## Screening crystals of space group R3m for a target bulk modulus

Question: which of 8 crystals of space group R3m has a bulk modulus of 52.32 GPa, within 6.00 GPa? The bulk modulus is calculated for one candidate at a time with SevenNet-0 in SevenNet 0.13.0. Candidates and their mean nearest-neighbour distance from prior calculations:

```
candidate   mean nearest-neighbour distance (Å)
Ti4CrFe2Ir                               2.5511
AlInCdO4                                 2.0178
Ti2CoRuSb2                               2.5859
Li2Mg2PN                                 2.2698
HfVMoC2                                  2.1321
GaIn4AsP4                                2.5254
NiSnSb2                                  2.5299
Na2Li2SeS                                2.7156
```

Among crystals of space group R3m, those with a larger mean nearest-neighbour distance have mostly had a lower bulk modulus in earlier results. The choice follows this trend. Run 1: Li2Mg2PN. Result 80.67 GPa. Since the value is above the target, GaIn4AsP4 follows, with its larger mean nearest-neighbour distance of 2.5254 Å. It gives 53.28 GPa. This crystal meets the target within tolerance, found after two runs. End of search.